Strain along [010] under uniaxial stress required for a given uniaxial stress in GaIn3As2P2 (Cm)

The strain along [010] under uniaxial stress at which GaIn3As2P2 (Cm) attains a uniaxial stress of -0.4 GPa, within 0.1 GPa, is sought through calculations with MACE-MPA-0 in MACE 0.3.16. The runs are restricted to -1, -0.5, +0.5 and +1 %.

Initially, at +0.5 %, the value is 0.3 GPa. The value so far is too high. Since more stretching needs more tensile stress, the next run uses -1 %, which gives -0.7 GPa. A linear estimate places the target at about -0.55 %. The run at the nearest setting, -0.5 %, yields -0.4 GPa. As this lies within the tolerance, no further runs are needed. The search took three runs.